The task is to find which of 11 crystals of three elements has a density of 4.7 g/cm³, within 0.3 g/cm³. The density is calculated one candidate at a time with PBE in VASP. Before starting, we already had the mean atomic mass for all candidates, given in the following table.

\begin{tabular}{lrr}
\hline
candidate & structure & mean atomic mass (u) \\
\hline
ZrHf2Ge3 & Cmcm & 111.0 \\
ZrInS3 & P4/mmm & 60.4 \\
CaSi2S2 & P4\_2/nmc & 32.1 \\
Sc2Si3Se & P-3m1 & 42.2 \\
Hf2SeS3 & P-3m1 & 88.7 \\
ScInF6 & Fm-3m & 34.2 \\
InBiSe4 & I222 & 106.6 \\
Mg3Cd2Te3 & P4/mmm & 85.1 \\
MgSnO2 & C2/m & 43.8 \\
GdAu2H & P4/mmm & 138.0 \\
YAl3N4 & Pm-3m & 28.2 \\
\hline
\end{tabular}

For crystals of three elements, earlier results suggest a trend: the mean atomic mass and the density tend to rise together, so those with a higher mean atomic mass mostly have a higher density. This guides which one to pick.

The first candidate is GdAu2H, and its density comes out at 10.1 g/cm³.

The value is too high. Going to a lower mean atomic mass leads to MgSnO2 at 43.8 u, which gives 5.7 g/cm³.

This is more than the target, which points toward a lower mean atomic mass. YAl3N4, with 28.2 u, gives 4.5 g/cm³.

YAl3N4 meets the target with 4.5 g/cm³, after three runs.